## Finding the biaxial strain in the (110) plane that gives YO (zinc blende) a wanted in-plane stress

We want the in-plane stress of YO (zinc blende) to come to -2.2 GPa, within 0.4 GPa, by changing the biaxial strain in the (110) plane. Calculations with PBEsol in VASP 6.6.1 show when it does. Only the settings -2, -1, +1 and +2 % are available for runs.

The first run, at -2 %, gives -3.8 GPa. The current value is too low. Since more stretching needs more tensile stress, we choose +1 %, and the result is 2.0 GPa.

Draw a straight line through the last two results: it hits the target near -1.2 %. The nearest setting we can use is -1 %, and it gives -2.0 GPa. The result is within the tolerance, so no more runs are needed. The search took three runs.